The task is to find the shear strain between [001] and [010] at which Zn2SeS (Cm) has a band gap of 1.49 eV, within 0.01 eV. I use PBEsol calculations in VASP for it. Keep in mind that the setup allows 0, +1.8, +3.6 and +5.4 % and nothing else.

My first run is at +1.8 %. It gives 1.57 eV. That is too high, and one run does not tell me which way to go, so I make a second run at 0 %. It gives 1.59 eV. The last step goes the wrong way, so I try +3.6 %, on the other side. It gives 1.53 eV. A straight line through the last two runs reaches the target at about +6.0 %. The nearest setting available is +5.4 %, and it gives 1.49 eV. This lies within the tolerance, so I stop the search.